Using PET-OMat-S in UPET 0.3.1, we go through 13 crystals of space group P4mm one by one, looking for a shear modulus of 83 GPa within 3 GPa. Earlier calculations give the mean nearest-neighbour distance of each candidate, listed below.

| candidate | mean nearest-neighbour distance (Å) |
|---|---|
| Na2Al2SiPb | 2.85 |
| Al3NiAgIr | 2.58 |
| CsRbICl | 3.45 |
| Al3FeNi3Cu | 2.46 |
| Cs2Mg2BiSb | 3.29 |
| Ni2Pd2SiGe | 2.37 |
| ScNbMnCo | 2.64 |
| KIn2SbC | 2.62 |
| CuAgIrRu | 2.66 |
| Na2Al2SiGe | 2.78 |
| Na2Al2SiSn | 2.83 |
| Nb2CuRu | 2.68 |
| Ba2TiSnO6 | 2.16 |

Earlier results for crystals of space group P4mm show that those with a larger mean nearest-neighbour distance mostly have a lower shear modulus, which helps choose where to look next.

1. We start with Ni2Pd2SiGe, which gives a shear modulus of 54 GPa.
2. That is too low, so a crystal with a smaller mean nearest-neighbour distance is next: Ba2TiSnO6, whose mean nearest-neighbour distance is 2.16 Å. It gives 82 GPa.

That fits the target of 83 GPa, so this crystal is the answer.